# Li4NCl (R-3m): determination of the biaxial strain in the (0001) plane that yields a specified mean nearest-neighbour distance

The aim is to find the biaxial strain in the (0001) plane at which the mean nearest-neighbour distance of Li4NCl (R-3m) reaches 2.1003 Å, within 0.0007 Å. This is determined by calculations with rev-vdW-DF2 in CP2K. Of all conceivable settings, runs are possible only at -1, -0.5, 0, +0.5 and +1 %.

Starting at 0 % gave 2.0967 Å. As the result is too low and stretching a crystal usually moves its atoms apart, the search was moved accordingly. With +0.5 %, 2.1003 Å was obtained. The target is thus reached at +0.5 %, with 2.1003 Å, after two runs.